At which biaxial strain in the (0001) plane does the volume per atom of MoS2 (P6_3/mmc) reach 17.12 Å³, within 0.02 Å³? Calculations with PBE+D3(BJ) in GPAW 26.7.0 answer this. Calculations can be run at -1.5, -1, -0.5 and 0 % only.

Starting at 0 % gives 17.26 Å³. The value so far is too high. Since stretching a crystal usually gives it more volume, the next run uses −1 %, which gives 16.97 Å³.

By a straight line through the last two runs, the target lies near −0.48 %. At −0.5 %, the nearest available setting, the result is 17.12 Å³. The result is within the tolerance, and the search stops.